Calculations with PBE in VASP 6.6.1 are used to find the biaxial strain in the (001) plane at which the Fermi velocity of V (bcc) comes to 3.898 ×10⁵ m/s, within 0.004 ×10⁵ m/s. Calculations can be run only at the settings -1, -0.5, 0, +0.5 and +1 %, so the answer has to be taken from among these values.

A first run is made at +0.5 %. It gives 3.873 ×10⁵ m/s.

The value is below the target, and a single run does not show which way to go. A second run at -0.5 % gives 3.908 ×10⁵ m/s.

Drawing a straight line through the two latest points puts the target at roughly -0.21 %. At 0 %, the nearest available setting, the result is 3.897 ×10⁵ m/s.

This meets the target of 3.898 ×10⁵ m/s within the tolerance, and no further runs are needed.

The following table records each of these runs in sequence, from the first to the last.

| strain (%) | mean Fermi velocity (×10⁵ m/s) |
|---|---|
| 0.5 | 3.873 |
| -0.5 | 3.908 |
| 0 | 3.897 |